Candidate by candidate, rVV10 calculations in VASP test 14 crystals that contain tungsten for a formation energy within 0.040 eV/atom of −0.811 eV/atom.

The mean atomic mass of every candidate is already known, as the table below lists.

<table>
<tr><th>candidate</th><th>mean atomic mass (u)</th></tr>
<tr><td>V3WTe4Se4 (P3m1)</td><td>96.91</td></tr>
<tr><td>Ta2W2Te5S3 (P3m1)</td><td>121.98</td></tr>
<tr><td>ZrWSe3S (P3m1)</td><td>90.67</td></tr>
<tr><td>VWSeS3 (P3m1)</td><td>68.32</td></tr>
<tr><td>Ta2W2Te3Se2S3 (P3m1)</td><td>113.88</td></tr>
<tr><td>WMoTe2S2 (P3m1)</td><td>99.85</td></tr>
<tr><td>NbW7 (P-4m2)</td><td>172.47</td></tr>
<tr><td>WGeSe2S2 (Cm)</td><td>79.76</td></tr>
<tr><td>NbWSe3S (Pmm2)</td><td>90.95</td></tr>
<tr><td>Hg8WSe6S (P3m1)</td><td>143.40</td></tr>
<tr><td>W2TeSe3 (Imm2)</td><td>122.03</td></tr>
<tr><td>WMoTe4 (P-6m2)</td><td>131.70</td></tr>
<tr><td>NbW (CsCl type)</td><td>138.37</td></tr>
<tr><td>PtWSe4 (P2/m)</td><td>115.80</td></tr>
</table>

The search draws on a trend in earlier results for crystals that contain tungsten. Those with a higher mean atomic mass mostly show a higher formation energy.

PtWSe4 goes first, with a formation energy of −0.169 eV/atom. That is too high, so we pick a crystal with a lower mean atomic mass: VWSeS3, with 68.32 u. It gives −0.833 eV/atom. This is the crystal the search is after, found after two runs.